# A screen of crystals of space group R3m that contain oxygen for a chosen density

The aim is to find, among 13 crystals of space group R3m that contain oxygen, a crystal with a density of 5.75 g/cm³, accepted within 0.10 g/cm³. Each candidate is calculated separately with PBEsol, using VASP. For all candidates, the mean atomic mass is available before the search begins. The values are as follows.

| candidate | mean atomic mass (u) |
|---|---|
| Cr3Fe2O8 | 30 |
| BaSr2TiMoO8 | 45 |
| MgTiO3 | 24 |
| RbLiTa2O6 | 55 |
| CsLiTaNbO6 | 51 |
| GaAgTeO | 80 |
| Zn3CdSiSnO8 | 42 |
| Ba3LaTa3O12 | 68 |
| CsNO3 | 39 |
| KNaTaNbO6 | 43 |
| NbInO3 | 51 |
| Hf2WSiO8 | 58 |
| AlGaCO | 31 |

Among crystals of space group R3m that contain oxygen, a higher mean atomic mass has mostly gone with a higher density in earlier results. This trend guides the choice of candidates. Starting with Ba3LaTa3O12, the calculated density is 8.15 g/cm³. Since the value is too high, a candidate with a lower mean atomic mass is chosen next. This is KNaTaNbO6, whose mean atomic mass is 43 u, and its result is 5.72 g/cm³. This crystal is the one that was looked for, so the search ends here.